For Pb (fcc), we look for the share of Pb replaced by Al that gives a bulk modulus of 54.0 GPa within 2.0 GPa. The bulk modulus is calculated with PBEsol, using VASP. For this question, the set of allowed settings is fixed: 0, 25, 50, 75 and 100 %.

Run 1 is at 75 % and gives 56.9 GPa. Too high. A single run does not say which way to change the setting, so the next run is at 50 %. It gives 52.7 GPa. This lies within the tolerance around the target, and the search is complete after two runs. Interpolated between the runs, the setting that gives exactly 54.0 GPa is about 57.7 %.